### Screening crystals that contain magnesium by effective electron mass

The search covers 8 crystals that contain magnesium, looking for an effective electron mass of 0.337 mₑ give or take 0.030 mₑ. Each candidate is calculated in turn, with revTPSS in VASP 6.6.1. The structures used here were relaxed in advance at the PBE level. The minimum direct gap of every candidate is already known from earlier calculations. The values are these.

```
candidate,minimum direct gap (eV)
Mg3Ga2N4 (C2/c),1.33
MgGe2PbN4 (Cm),1.39
Mg3Al2N4 (C2/c),2.67
NaLaMgMoO6 (F-43m),1.98
Mg2SiSnN4 (C2),2.14
RbLaMgMoO6 (F-43m),2.05
MgTiO3 (C2/m),3.02
MgZn2O3 (P3m1),1.14
```

In earlier results for crystals that contain magnesium, the effective electron mass was mostly larger where the minimum direct gap was larger. This rule, limited to crystals that contain magnesium, informs the selection.

The search starts with NaLaMgMoO6, whose effective electron mass comes out at 1.007 mₑ.

Above the target, so the search moves to a smaller minimum direct gap. MgGe2PbN4, with 1.39 eV, gives 0.556 mₑ.

That is too high, so next comes a crystal with a smaller minimum direct gap: Mg3Ga2N4, at 1.33 eV. It gives 0.160 mₑ.

The search ended without a match. The results so far and the rule guiding the search put the minimum direct gap of the wanted crystal between 1.33 eV and 1.39 eV. No untried candidate falls in that range. The closest result was that of Mg3Ga2N4, at 0.160 mₑ.